Which of 11 crystals that contain lithium has a mean nearest-neighbour distance of 2.38 Å, within 0.04 Å? We calculate the mean nearest-neighbour distance one candidate at a time with MACE-MPA-0 in MACE. For each candidate, the mean atomic mass is already known:

| candidate | structure | mean atomic mass (u) |
|---|---|---|
| Li2Ga2TeS3 | C2 | 47.14 |
| LiGaO2 | Imma | 27.17 |
| Li3SbS4 | I-43m | 33.85 |
| LiInTe2 | P3m1 | 94.24 |
| Li4VCO6 | C2 | 15.56 |
| Li2HgSiTeSe3 | Cm | 75.88 |
| Li3InB | Pm-3m | 29.29 |
| LiGaPdCl6 | P-31c | 43.98 |
| LiMnF4 | I4_1/amd | 22.98 |
| Li4H3BrO3 | P2_1/m | 14.43 |
| Li4MgRh2Pb | R3m | 58.14 |

To choose candidates, we use a trend from earlier results: among crystals that contain lithium, a higher mean atomic mass mostly comes with a larger mean nearest-neighbour distance.

1. A first calculation for Li4VCO6 yields 1.68 Å.
2. The value lies below the target, so the next candidate has a higher mean atomic mass: Li2Ga2TeS3 at 47.14 u, giving 2.39 Å.

The result satisfies the target 2.38 Å, so the search ends here. It takes two runs.